**Selection from crystals of space group P2/m for a given density**

Which of 13 crystals of space group P2/m has a density of 9.467 g/cm³, within 0.400 g/cm³? Density is calculated one candidate at a time with PBE in SIESTA 5.4.2. Known mean atomic mass of the candidates:

| candidate | mean atomic mass (u) |
|---|---|
| Mg5Hg | 53.7 |
| Co2PtPbO4 | 73.0 |
| NiPtRu2 | 114.0 |
| CaLuAl4Ge4 | 61.3 |
| Al3CoNi2 | 42.9 |
| Ag3Pt | 129.7 |
| Rb2Cd8As3P3 | 86.7 |
| SrCu2N2 | 48.5 |
| ZrTiN2 | 41.8 |
| AgAu3Sn4 | 146.7 |
| MgZn4CdO6 | 41.2 |
| AlAgPt2W12 | 170.7 |
| Zr3Hf3CN5 | 74.3 |

The choice is guided by earlier results for crystals of space group P2/m: where the mean atomic mass is higher, the density is mostly higher.

Run 1 is AlAgPt2W12, with density at 17.662 g/cm³.

The result is too high, so Rb2Cd8As3P3 follows, its mean atomic mass lower at 86.7 u. Result 5.321 g/cm³.

The last two results, joined by a straight line, reach the target at a mean atomic mass of approximately 114.9 u. The next candidate is therefore NiPtRu2 (114.0 u), giving 13.858 g/cm³.

The search ended without a match after three runs. From the results so far and the search rule, the wanted crystal should have a mean atomic mass between 86.7 u and 114.0 u, but no untried candidate falls in that range. The closest result was that of Rb2Cd8As3P3, at 5.321 g/cm³.